# Looking through crystals that contain sulfur for a set value of minimum direct gap

Using PBE+D3(BJ) in the unnamed code, we go through 10 crystals that contain sulfur one at a time, looking for a minimum direct gap of 0.8 eV within 0.1 eV. We start from known values. Earlier calculations give the following volumes per atom:

| candidate | structure | volume per atom (Å³) |
|---|---|---|
| SnS | GeS type | 23.8 |
| MoS2 | P6_3/mmc | 17.3 |
| GeS | GeS type | 21.4 |
| SnS2 | CdI2 type | 22.6 |
| WS2 | 2H-MoS2 type | 17.4 |
| MoS2 | 3R-MoS2 type | 17.2 |
| MgS | rock salt | 17.1 |
| PbS | Cmcm | 25.5 |
| GaS | P6_3/mmc | 21.6 |
| MoS2 | 2H-MoS2 type | 17.3 |

Among crystals that contain sulfur, a larger volume per atom mostly goes with a smaller minimum direct gap, according to earlier results. That helps us pick the next candidate.

Our first calculation, for GaS, gives 1.6 eV. The value is too high. Going to a larger volume per atom, the next candidate is SnS at 23.8 Å³, giving 0.8 eV. So this is the crystal we wanted, and the search ends here.